I went looking among 11 crystals of space group R3m that contain phosphorus for one with a band gap of 0.999 eV (tolerance 0.090 eV), running VASP 6.6.1 with r2SCAN on one candidate after another. I already had the formation energy of every candidate from previous calculations, listed below.

```
candidate	formation energy (eV/atom)
Al7As3P4	-0.6905
Al3Ga2As3P2	-0.5877
Rb4ZnAsP	-0.5325
AlIn4P5	-0.4239
Al2In5Sb2P5	-0.3411
Sr3VPO8	-3.1728
In5As2P3	-0.3731
ScCdPS	-1.0264
Cu3AgGe4P4S4	-0.2473
In4CdP4Se	-0.4348
Hf2PC	-0.6492
```

The choice was guided by earlier results on crystals of space group R3m that contain phosphorus: those with a higher formation energy mostly have a smaller band gap. I started with Al3Ga2As3P2, whose band gap came out at 1.609 eV. That was too high. I tried Cu3AgGe4P4S4 next, with a formation energy of −0.2473 eV/atom, which is higher, and found 0.000 eV. From a linear estimate based on the last two results, the target should be near a formation energy of −0.4586 eV/atom. The closest remaining candidate is In4CdP4Se, at −0.4348 eV/atom, which gave 0.871 eV. As the last result was too low, the search moved to a lower formation energy and took Rb4ZnAsP (−0.5325 eV/atom), giving 1.018 eV. The calculation for Rb4ZnAsP gives 1.018 eV, which meets the target. That was after four runs.